# Setting the band gap of Na2NbNO6 (R32) by varying the pressure

The task is to find the pressure at which Na2NbNO6 (R32) has a band gap of 1.64 eV, to within 0.03 eV. Each run uses PBEsol in Quantum ESPRESSO. Runs can only be done at 0, 2.5, 5, 7.5 and 10 GPa. Nothing in between is available.

The first run, at 0 GPa, gives 1.89 eV. With the first run at an extreme setting giving too high a value, there was only one way to go, and 5 GPa was run next, giving 1.48 eV.

A straight line through the two latest runs crosses the target at about 3.0 GPa. The run at 2.5 GPa, nearest to this, gives 1.65 eV. This lies within the tolerance, and the search ends.